This section finds, by PBE calculations in VASP 6.6.1, the biaxial strain in the (001) plane at which the strain normal to the plane of ZrHfN2 (Pmmn) comes within 0.1 % of 0.5 %. Calculations are available only at -2, -1, +1 and +2 %.

Starting at -2 %, the value obtained is 1.1 %.

It is known that a crystal that is stretched in a plane usually gets thinner across it. As the value so far is too high, the search continued with +1 %. The result was -0.5 %.

A straight line through the last two results puts the target near -0.9 %. At -1 %, the nearest setting available, the value is 0.5 %.

The deviation from the target 0.5 % is within the tolerance, so the search stops here.